### Finding the wanted maximum zone-centre phonon frequency without LO shift among crystals of space group P3m1

The task is to find, among 10 crystals of space group P3m1, one whose maximum zone-centre phonon frequency without LO shift is 371.0 cm⁻¹, within 20.0 cm⁻¹. I calculate candidates one by one with PBE in VASP. The table below lists the mean nearest-neighbour distance of each candidate from earlier calculations.

```
candidate	mean nearest-neighbour distance (Å)
Ge5Sn3	2.58
Ga3AsPN	2.21
Al3NiAg	2.49
ScAlInN3	2.19
TaNbGe	2.65
MgMnO2	2.01
ZnSn2SeS2	2.56
MnZnSO	2.11
Al2InP2N	2.27
B3SbP2	2.00
```

The choice follows a trend from earlier results for crystals of space group P3m1: a larger mean nearest-neighbour distance mostly comes with a lower maximum zone-centre phonon frequency without LO shift.

For Al2InP2N, the first candidate, the maximum zone-centre phonon frequency without LO shift comes out at 512.6 cm⁻¹.

Too high, so I move to a larger mean nearest-neighbour distance. Al3NiAg has 2.49 Å and comes out at 357.0 cm⁻¹.

It falls within the tolerance, so this crystal is the one, found after two runs.